# Locating a required density among crystals that contain iron

Target: a density of 8.687 g/cm³ ± 0.200 g/cm³. Candidates: 12 crystals that contain iron. Method: MACE-MPA-0, MACE 0.3.16, one candidate per run. For each candidate the mean atomic mass is known in advance. The table gives these values.

\begin{tabular}{lrr}
\hline
candidate & structure & mean atomic mass (u) \\
\hline
FeNi2Pt & P4mm & 92.1 \\
FeSi & rock salt & 42.0 \\
MnFeCo6Ni6Pt2 & I-42m & 75.4 \\
Fe3CoNi2Sn6 & Cmmm & 88.0 \\
FeNi2Pd & I4/mmm & 69.9 \\
Ba2FeMoO6 & Fm-3m & 52.2 \\
TaFeS4 & Cmmm & 60.8 \\
FeSi & P6\_3/mmc & 42.0 \\
FeGe & P6/mmm & 64.2 \\
Fe2CoPt & P-6m2 & 91.4 \\
FeMoAsP & P3m1 & 64.4 \\
CrInFeO4 & R3m & 41.0 \\
\hline
\end{tabular}

For crystals that contain iron, previous results show that the density is mostly higher where the mean atomic mass is higher. The next candidate is chosen with this in mind. The first candidate is TaFeS4, and its density comes out at 5.685 g/cm³. This is too low, so a crystal with a higher mean atomic mass is taken next: MnFeCo6Ni6Pt2, with 75.4 u. It gives 10.636 g/cm³. Linear estimate from the last two results: a mean atomic mass of about 69.7 u. The closest candidate left is FeNi2Pd, at 69.9 u, which gives 9.346 g/cm³. A straight line through the last two results puts the target at a mean atomic mass of about 67.1 u. Of the remaining candidates, FeMoAsP (64.4 u) comes nearest, and it gives 7.681 g/cm³. Search concluded without a match. On the results so far and the selection rule, the sought crystal should have a mean atomic mass between 64.4 u and 69.9 u, yet none of the remaining candidates falls within that interval. The closest value obtained was that of FeNi2Pd, at 9.346 g/cm³.